The question is which of 11 crystals that contain magnesium has a volume per atom of 29.1 Å³, within 0.8 Å³. I calculated candidates one at a time using optB88-vdW in VASP. I had the mean atomic mass for every candidate beforehand. Here it is:

```
candidate           mean atomic mass (u)
MgCdTe2 (R3m)                         98
MgCo3O4 (P4/mmm)                      33
MgB (P6_3/mmc)                        18
MgAu (CsCl type)                     111
YMg3 (Fm-3m)                          40
MgZnS2 (P4/mmm)                       38
MgAg3 (Cu3Au type)                    87
MgHgTeSe (R3m)                       108
MgPb3 (Cu3Au type)                   161
MgGeN2 (Pna2_1)                       31
MgP2O6 (C2/m)                         20
```

Earlier results for crystals that contain magnesium show that those with a higher mean atomic mass mostly have a larger volume per atom. I used this to guide the choice. The first candidate is MgAu, and its volume per atom comes out as 17.8 Å³. Since the result is below the target, I picked MgPb3, with a higher mean atomic mass of 161 u. Its result is 29.3 Å³. This crystal is the match, and the search is finished after two runs.